**Shear strain between [110] and [001] as a control parameter for the mean nearest-neighbour distance of Fe2Co2Ni (I4mm)**

At which shear strain between [110] and [001] does Fe2Co2Ni (I4mm) reach a mean nearest-neighbour distance of 2.434 Å, within 0.002 Å? We determine this by EAM calculations with LAMMPS. Each run must use one of the settings 0, +1.2, +2.4 and +3.6 %. Other settings are not available.

The first run, at +3.6 %, gives 2.407 Å. Because the opening run was made at an extreme setting and already gave a value that is too low, the search can only move in one direction. We continue with +2.4 %, which yields 2.421 Å. Drawing a straight line through the last two results, we expect the target near +1.3 %. The closest setting we can use is +1.2 %. It gives 2.435 Å. That is close enough to the target, and no further run is needed.